## Which of the crystals that contain oxygen has the effective electron mass I want?

I had 13 crystals that contain oxygen and wanted one with an effective electron mass of 0.389 mₑ, give or take 0.020 mₑ. Using LDA in VASP, I calculated the effective electron mass for one candidate after another. Earlier calculations already give the band gap of each candidate, and I have collected them in the table below.

```json
[
  {"candidate": "Hf2GeSnO8", "structure": "Immm", "band gap (eV)": 2.1},
  {"candidate": "Ba3SrTa2O9", "structure": "P-3m1", "band gap (eV)": 3.4},
  {"candidate": "SiGeO4", "structure": "C2", "band gap (eV)": 4.4},
  {"candidate": "Si3SnO8", "structure": "R3m", "band gap (eV)": 3.2},
  {"candidate": "BaSrZrTiO6", "structure": "Pmmm", "band gap (eV)": 2.3},
  {"candidate": "Al3InO6", "structure": "C2/m", "band gap (eV)": 3.4},
  {"candidate": "LaYTa2O8", "structure": "P2", "band gap (eV)": 3.9},
  {"candidate": "BaCaSn2O6", "structure": "Pm", "band gap (eV)": 1.3},
  {"candidate": "Ca2TaSbO6", "structure": "I4/m", "band gap (eV)": 1.4},
  {"candidate": "BaSrHf2O6", "structure": "Imm2", "band gap (eV)": 3.9},
  {"candidate": "CuBiSO", "structure": "P4/nmm", "band gap (eV)": 0.6},
  {"candidate": "K2TaNbO6", "structure": "R-3m", "band gap (eV)": 1.8},
  {"candidate": "Ba6Na2TaBiO12", "structure": "R-3", "band gap (eV)": 2.3}
]
```

Among crystals that contain oxygen, earlier results suggest that a larger band gap mostly goes with a larger effective electron mass. That gave me a way to choose.

The first candidate is Ba6Na2TaBiO12, and its effective electron mass comes out as 0.829 mₑ.

The value is too high, so the next candidate has a smaller band gap: BaCaSn2O6, at 1.3 eV, giving 0.211 mₑ.

Drawing a straight line through the last two results, I expect the target near a band gap of 1.6 eV. The closest candidate left is K2TaNbO6, at 1.8 eV, which gives 0.377 mₑ.

This is the crystal I was looking for, and the search ends after three runs.